Tuning the density of SrTiO3 (cubic perovskite) by biaxial strain in the (001) plane

We ask at which biaxial strain in the (001) plane the density of SrTiO3 (cubic perovskite) reaches 5.18 g/cm³, within 0.01 g/cm³, and answer with PET-OMAD-S calculations in UPET. Runs are available at 0, +1, +2 and +3 % and at no other setting.

The first run, at +1 %, gives 5.10 g/cm³. With the value too low, the study turns to the side that the physics favours, because stretching a crystal usually lowers its density. It runs 0 % and obtains 5.18 g/cm³. This is within the tolerance, so the search ends.